Crystals that contain tin screened for minimum direct gap

Among 10 crystals that contain tin, I searched for one with a minimum direct gap of 1.12 eV, within 0.06 eV. The calculations used PBE+D3(BJ) in SIESTA, one candidate per run. I looked up the formation energy for each candidate in earlier calculations. The table below lists them.

| candidate | structure | formation energy (eV/atom) |
|---|---|---|
| SnS2 | Fd-3m | -0.578 |
| CdSnO3 | Pnma | -1.558 |
| ZnSnN2 | R-3m | -0.038 |
| MgSn3O4 | Cm | -1.463 |
| CdSnO3 | R-3 | -1.573 |
| Mg2SnH2O5 | Imm2 | -1.754 |
| Sn3N4 | I-43d | 0.149 |
| Li2SnF6 | P-31m | -2.970 |
| Sn4Se3S5 | Pm | -0.503 |
| Si2GeSn3N8 | Pm | -0.285 |

The choice was guided by earlier results for crystals that contain tin. In those, a higher formation energy mostly came with a smaller minimum direct gap.

I started with Sn4Se3S5, which gives 1.05 eV. The value is too low. Next came SnS2, with a lower formation energy of -0.578 eV/atom. That gives 1.13 eV. That matches the target of 1.12 eV. The search ends with this crystal, after two runs.